# A scan over the shear strain between [110] and [001] to reach a wanted band gap for BP (zinc blende)

We want to find the shear strain between [110] and [001] that brings the band gap of BP (zinc blende) to 1.111 eV, give or take 0.020 eV, using r2SCAN+D4 in VASP 6.6.1. Runs can be done at 0, +1.5, +3 and +4.5 %, but not at any setting in between or beyond.

A first calculation at 0 % yields 1.422 eV. The first run used the setting at one end of the range, and its value came out too high. That leaves only settings on one side, so the next run uses +1.5 %. It gives 1.342 eV. A linear estimate from the last two runs points to about +5.8 %. We use +4.5 %, the nearest setting we can run, and obtain 1.099 eV. That is close enough to the target of 1.111 eV, so the search ends after three runs.